Among 9 crystals that contain antimony, we look for one whose elastic constant C11 comes to 277.0 GPa, with a tolerance of 8.0 GPa. We compute the elastic constant C11 candidate by candidate, using rev-vdW-DF2 in VASP. The following table shows the mean nearest-neighbour distance of the candidates, which earlier calculations provide.

```
candidate     structure  mean nearest-neighbour distance (Å)
ScPdSb     half-Heusler                                 2.75
B3SbN2              R32                                 1.59
Sb4Se3             R-3m                                 2.89
BiSbTe3             R3m                                 3.09
B2SbN3         P6_3/mcm                                 1.57
ScSbSe3             R3m                                 2.73
BiSbS3              R3m                                 2.75
BiSbSe3             R3m                                 2.89
AlSb           wurtzite                                 2.68
```

Earlier results show a trend for crystals that contain antimony. When their mean nearest-neighbour distance is larger, their elastic constant C11 is mostly lower, so I let this guide the choice.

The first candidate is B2SbN3, and its elastic constant C11 is 571.2 GPa. Since the last value is too high, the next candidate is AlSb, with a larger mean nearest-neighbour distance of 2.68 Å. We obtain 92.0 GPa. Because the result is too low, we move to a smaller mean nearest-neighbour distance and choose B3SbN2 (1.59 Å). Its result is 279.9 GPa. We reach the target with B3SbN2, which gives 279.9 GPa, after three runs in total.